Which biaxial strain in the (001) plane gives Mg3As2 (Pn-3m) the wanted density

The task for Mg3As2 (Pn-3m) is to find the biaxial strain in the (001) plane that brings its density to 3.09 g/cm³, within 0.01 g/cm³, using r2SCAN calculations in the unnamed code. Of all possible settings, only 0, +0.8, +1.6 and +2.4 % can be used in a run.

At 0 %, the first calculation returns 3.16 g/cm³.

Current result is too high, and stretching a crystal usually lowers its density. That points to +1.6 %, which comes out at 3.09 g/cm³. This meets the tolerance. Search finished.